We look for a crystal with an elastic constant C11 of 243.18 GPa, give or take 20.00 GPa, among 14 crystals that contain vanadium. The elastic constant C11 is computed for one candidate after another, with MACE-MPA-0 in MACE.

From earlier calculations, the formation energy is already known for every candidate:

```json
[
  {"candidate": "TaV3C4", "structure": "P-6m2", "formation energy (eV/atom)": -0.3062},
  {"candidate": "VCrMo2N4", "structure": "P-3m1", "formation energy (eV/atom)": -0.5698},
  {"candidate": "VNiSi4", "structure": "R-3m", "formation energy (eV/atom)": -0.2359},
  {"candidate": "HfV2Co2", "structure": "I4/mmm", "formation energy (eV/atom)": 0.0429},
  {"candidate": "ZrVCN", "structure": "P4/mmm", "formation energy (eV/atom)": -1.0000},
  {"candidate": "Ti2VC2", "structure": "P6_3/mmc", "formation energy (eV/atom)": -0.5665},
  {"candidate": "V7Ru", "structure": "I4/mmm", "formation energy (eV/atom)": -0.1756},
  {"candidate": "TaVCN", "structure": "P3m1", "formation energy (eV/atom)": -0.5648},
  {"candidate": "VWSi2Ge2", "structure": "P4mm", "formation energy (eV/atom)": -0.2037},
  {"candidate": "HfTi2V2N5", "structure": "R3m", "formation energy (eV/atom)": -1.4613},
  {"candidate": "Ta2NbVC4", "structure": "P4/mmm", "formation energy (eV/atom)": -0.5900},
  {"candidate": "VCoNiSi3", "structure": "R3m", "formation energy (eV/atom)": -0.3826},
  {"candidate": "TaVWSi6", "structure": "I4mm", "formation energy (eV/atom)": -0.4016},
  {"candidate": "Zr2VN3", "structure": "P-3m1", "formation energy (eV/atom)": -1.4499}
]
```

Among crystals that contain vanadium, a higher formation energy has mostly gone with a lower elastic constant C11 in earlier results. We use that to guide the choice. The first candidate is HfTi2V2N5, and its elastic constant C11 comes out as 378.63 GPa. The result is too high, so the next formation energy should be higher. ZrVCN has −1.0000 eV/atom. It gives 462.89 GPa. The result for ZrVCN moved away from the target, against the rule of thumb, so the formation energy is clearly not all that counts. We carry on with the search. Being too high, this points towards a higher formation energy. The candidate VCoNiSi3, with a formation energy of −0.3826 eV/atom, gives 245.18 GPa. That matches the target of 243.18 GPa, and the search ends after three runs.